Looking through crystals that contain hafnium for a wanted density

Candidates: 11 crystals that contain hafnium. Wanted: a density of 6.964 g/cm³, allowing 0.200 g/cm³. Each is calculated in turn with PBE in SIESTA. Candidates with their known mean atomic mass:

| candidate | structure | mean atomic mass (u) |
|---|---|---|
| Sr2HfTiO6 | P4/mmm | 49.76 |
| Zr4HfO10 | I4/m | 46.89 |
| Ba2Zr3HfSn2O12 | Cm | 57.81 |
| Sr2HfO4 | Pbam | 59.68 |
| HfNbCr2N2 | P4mm | 67.23 |
| HfTiO4 | P-42_1m | 48.39 |
| HfMo2N3 | C2/m | 68.74 |
| Zr7HfC6N2 | C2/m | 57.32 |
| HfW2N3 | P-3m1 | 98.03 |
| Zr3Hf3C2N2 | R3 | 86.12 |
| HfGaAs2F | P-6m2 | 83.41 |

Guide for the search: among crystals that contain hafnium, the mean atomic mass and the density have mostly risen together in earlier results, a higher mean atomic mass going with a higher density.

1. The first crystal calculated is Zr3Hf3C2N2, giving 9.684 g/cm³.
2. Too high, so next a crystal with a lower mean atomic mass: HfMo2N3 (mean atomic mass 68.74 u), which gives 10.609 g/cm³.
3. The result for HfMo2N3 runs counter to the rule and away from the target, which shows the mean atomic mass is not all that matters. The search goes on. Since the last result is too high, tried HfTiO4 (a lower mean atomic mass, 48.39 u) and got 6.856 g/cm³.

This crystal meets the target of 6.964 g/cm³. Search ended after three runs.